# Screening indium-doped crystals that contain sulfur for a target change in volume per atom

Among 12 indium-doped crystals that contain sulfur, one was sought whose change in volume per atom came to 1.997 %, to within 0.200 %. The candidates were calculated one by one with r2SCAN+rVV10, using the unnamed plane-wave code. Values of the distance to the site's neighbours, known for each candidate from earlier work, are given in the table below.

```
candidate   crystal structure                      defect  mean distance to neighbours (Å)
GeSeS                   P-3m1  In-doped, cell of 24 atoms                            2.571
V2AuPdS4                P-3m1  In-doped, cell of 32 atoms                            2.510
Pb6Te2Se3S               P3m1  In-doped, cell of 36 atoms                            2.988
BeCd3Se2S2               Cmm2  In-doped, cell of 32 atoms                            2.621
BaBBiS4                   P-1  In-doped, cell of 42 atoms                            2.435
PtS2                CdI2 type  In-doped, cell of 27 atoms                            2.582
CdSn5S6                    Pm  In-doped, cell of 24 atoms                            2.676
Cu2SiS3                    Cc  In-doped, cell of 36 atoms                            2.450
Zn2Cd2SeS3                R3m  In-doped, cell of 32 atoms                            2.550
AgGaS2                  I-42d  In-doped, cell of 32 atoms                            2.457
GeSnSeS                    Pm  In-doped, cell of 32 atoms                            2.683
Ga2S3                    P6_1  In-doped, cell of 30 atoms                            2.465
```

Among indium-doped crystals that contain sulfur, a larger distance to the site's neighbours had mostly gone with a smaller change in volume per atom in earlier results. The choice of candidates followed this trend.

For In-doped CdSn5S6, the first candidate, the change in volume per atom was -1.506 %. As the value was below the target, In-doped Cu2SiS3 was calculated next, having a smaller distance to the site's neighbours, 2.450 Å. It gave 2.412 %. A straight line through the two most recent results met the target at a distance to the site's neighbours of about 2.474 Å. Since In-doped Ga2S3 came nearest with 2.465 Å, it was taken next and gave 1.925 %. This crystal was therefore the one sought, and the search ended after three runs.